For BaCl2 (Pnma), the thickness of a film with (001) faces giving a band gap of 6.43 eV (within 0.01 eV) is determined by HSE06@PBE calculations in GPAW. The calculations use structures relaxed with PBEsol. Only the settings 4.7, 9.4, 14 and 18.7 Å are accessible to the calculations.

The first run, at 4.7 Å, gives 7.13 eV.

With the value of the first run too high at the extreme setting, the search can proceed in one direction only. It continues with 14 Å, giving 6.43 eV.

This satisfies the target within tolerance, and the search ends.